Task: find the pressure that gave In (I4/mmm) a c-axis product of resistivity and mean free path of 6.138 ×10⁻¹⁶ Ω m², to within 0.090 ×10⁻¹⁶ Ω m². The calculations were done with PBE in SIESTA. Only 0, 2, 4 and 8 GPa were open to calculation, so the answer had to be chosen from among these values.

Starting at 0 GPa, we found 7.890 ×10⁻¹⁶ Ω m². With the first run at the end of the available range and its result too high, every remaining candidate lay on one side. We took 4 GPa next and obtained 7.407 ×10⁻¹⁶ Ω m². Since the last step had not gone far enough, we continued to 8 GPa, which gave 6.144 ×10⁻¹⁶ Ω m². The value was within the tolerance of the target, which ended the search.